### Searching films that contain antimony for a chosen ionisation energy

We have 10 films that contain antimony and want one whose ionisation energy is 7.79 eV, give or take 0.04 eV. The ionisation energy is calculated with VASP 6.6.1 at the HSE06 level, one crystal at a time. Note for beginners: the structures were not relaxed with the same method. That step was done beforehand with PBE.

Before we begin, it helps to look at the band gap of each candidate, known from earlier calculations.

```json
[
  {"candidate": "AlIn2SbAs2(11-20)", "crystal structure": "P3m1", "film": "6.6 Å", "band gap (eV)": 1.037},
  {"candidate": "Al2InSb2As(11-20)", "crystal structure": "P3m1", "film": "8.7 Å", "band gap (eV)": 1.467},
  {"candidate": "GaIn2Sb3(010)", "crystal structure": "Imm2", "film": "20.7 Å", "band gap (eV)": 0.660},
  {"candidate": "GaIn2Sb2As(11-20)", "crystal structure": "P3m1", "film": "6.7 Å", "band gap (eV)": 0.879},
  {"candidate": "Ca2Zn3SnSb4(10-11)", "crystal structure": "–", "film": "14 Å, Sn at the surface", "band gap (eV)": 0.933},
  {"candidate": "SrSb2O6(11-20)", "crystal structure": "P-31m", "film": "5.4 Å", "band gap (eV)": 3.856},
  {"candidate": "In4BiSbP2(11-20)", "crystal structure": "–", "film": "9 Å, Bi at the surface", "band gap (eV)": 1.359},
  {"candidate": "GaInSb2(11-20)", "crystal structure": "P3m1", "film": "6.8 Å", "band gap (eV)": 1.101},
  {"candidate": "BiSbSe3(100)", "crystal structure": "Pnma", "film": "11.6 Å", "band gap (eV)": 1.499},
  {"candidate": "Al2Ga2SbAs3(11-20)", "crystal structure": "R3m", "film": "10.4 Å", "band gap (eV)": 1.312}
]
```

A helpful pattern from earlier results on films that contain antimony is that a larger band gap usually comes with a higher ionisation energy. We follow it when choosing.

1. The search starts with GaIn2Sb3(010), for which we obtain 4.80 eV.
2. The result is below the target, so the next candidate should have a larger band gap. We choose SrSb2O6(11-20), with 3.856 eV, and get 7.81 eV.

This is within the tolerance, so this crystal is the one we were looking for.